Goal of this search: a mean nearest-neighbour distance of 2.6147 Å for InAgS2 (R-3m), with a tolerance of 0.0060 Å. The setting varied is pressure. Calculations use PET-MAD-S 1.6 in UPET. Only a limited set of settings is available. It consists of 0, 4, 8 and 16 GPa.

The search begins at 4 GPa, with a result of 2.6465 Å. We know that pressure usually brings the atoms closer together. The current value is too high. This points to 16 GPa as the next setting. The result is 2.5687 Å. Next comes a linear estimate. The last two runs point to about 8.9 GPa. At 8 GPa, the closest setting, the result is 2.6164 Å. That is close enough to 2.6147 Å. The search stops after three runs.